### Adjusting biaxial strain in the (001) plane to reach a target mean nearest-neighbour distance in TiNbAl2Co4 (P-4m2)

We want the biaxial strain in the (001) plane at which TiNbAl2Co4 (P-4m2) has a mean nearest-neighbour distance of 2.521 Å, with a tolerance of 0.003 Å. Each run is a PBE calculation in Quantum ESPRESSO. The available settings are -1, -0.5, 0, +0.5 and +1 %. Values between them cannot be run.

The first setting tried is +0.5 %, which gives 2.533 Å.

The next run uses 0 % and gives 2.521 Å. This choice follows from two facts: the value so far is too high, and stretching a crystal usually moves its atoms apart. This is within the tolerance, so the search ends.